Calculations with GLLB-SC in GPAW 26.7.0 were used to find the pressure at which Ta2MoO8 (Cmm2) has a band gap of 2.97 eV, within 0.02 eV. The crystal structures had been relaxed with r2SCAN before these calculations were made. The settings at which runs are possible are limited to 0, 5, 10 and 15 GPa.

First, a run at 0 GPa was made, giving 2.86 eV. Since the first run already used an extreme setting and its value came out too low, the search could only continue in one direction. The next run was made at 10 GPa, which gave 3.00 eV.

Since the target falls between the results at 0 GPa and at 10 GPa, 5 GPa was taken next, lying between them. It gave 2.92 eV. The target of 2.97 eV could not be met within the tolerance. It falls between the results for 5 GPa and 10 GPa, two neighbouring settings, and of these 10 GPa is closer, with 3.00 eV. Interpolating linearly between the two results places the target at about 8.1 GPa.